The biaxial strain in the (110) plane required for TiRu (CsCl type) to have a mean nearest-neighbour distance of 2.673 Å, within a tolerance of 0.001 Å, is found through a series of PBE calculations in CP2K. Runs can be carried out at 0, +1, +2 and +3 %, and at no other setting.

A first calculation at +3 % yields 2.656 Å. The value from the first run, made at the end of the available range, is too low. The search accordingly moves to the settings that remain on one side, beginning with +1 %, which gives 2.667 Å. Following a straight line through the two latest results leads to about −0.1 %. The nearest setting, 0 %, produces 2.673 Å. With the result inside the tolerance, the search is complete after three runs.